The aim is to identify, among 12 crystals of space group Pm, one with a volume per atom of 10.29 Å³ within 0.50 Å³, and to this end the candidates are calculated one at a time with PBEsol in the unnamed plane-wave code.

The mean atomic mass of each candidate is already known and is listed in the table below.

| candidate | mean atomic mass (u) |
|---|---|
| Pd7PtSi4Ge4 | 83.9 |
| GaB3Sb2AsP | 56.4 |
| Sc3B5As4P4 | 38.3 |
| Si3GeSn2Sb8 | 97.7 |
| Si3C | 24.1 |
| Ba4Cl3F5 | 62.6 |
| Zn3HgS4 | 65.6 |
| Li4Hg2SiGeO8 | 41.1 |
| Zr3Nb2Cr3N8 | 45.5 |
| ZrHfW2Si4 | 93.7 |
| Li4Mg2SiGeO8 | 19.1 |
| Hf2TiCo3SiGe2 | 83.9 |

Earlier results for crystals of space group Pm show that those with a higher mean atomic mass mostly have a larger volume per atom, and this trend guides the choice of candidates.

The search begins with Ba4Cl3F5, whose volume per atom comes out as 23.02 Å³. The result is too high, so a candidate with a lower mean atomic mass is needed, and Li4Mg2SiGeO8, at 19.1 u, gives 10.47 Å³. With this result, the crystal in question is identified as the one that was sought, after two runs in total.